# Identification of a crystal with a given substitution energy from among mercury-doped crystals

Among 11 mercury-doped crystals, one is sought whose substitution energy equals 6.4 eV within 0.3 eV. The candidates are calculated one after the other with PBEsol in the unnamed code.

For each candidate, the distance to the site's neighbours has already been calculated. The values are as follows.

```
candidate  crystal structure                                                               defect  mean distance to neighbours (Å)
LiGeBO4                  I-4  Hg-doped, −1.2% biaxial strain in the (001) plane, cell of 56 atoms                             2.28
LaAlO3                  R-3c                                           Hg-doped, cell of 70 atoms                             2.15
ZnCdSi2P4                I-4                                           Hg-doped, cell of 40 atoms                             2.52
InAgSe2                I-42d                                           Hg-doped, cell of 40 atoms                             2.64
TaAl3                 I4/mmm                                           Hg-doped, cell of 36 atoms                             2.85
Na2Be2O3              P2_1/c                                           Hg-doped, cell of 28 atoms                             2.44
ZnMoO4                  P2/c                                           Hg-doped, cell of 24 atoms                             2.27
Ta2AgSb3               P-4m2                                           Hg-doped, cell of 24 atoms                             2.85
AlAgO2                  R-3m                                           Hg-doped, cell of 28 atoms                             2.24
Al6GaP7                   Cm                                           Hg-doped, cell of 42 atoms                             2.50
In2Pt           antifluorite                                           Hg-doped, cell of 24 atoms                             2.81
```

The choice is guided by earlier results for mercury-doped crystals: where the distance to the site's neighbours is larger, the substitution energy mostly takes a smaller value. For Hg-doped InAgSe2, the first candidate, the calculation gives 1.3 eV. The value is too low. Taking Hg-doped LiGeBO4 next, whose distance to the site's neighbours is 2.28 Å and thus smaller, gives 6.3 eV. This lies within the tolerance, and the crystal is accordingly the one sought.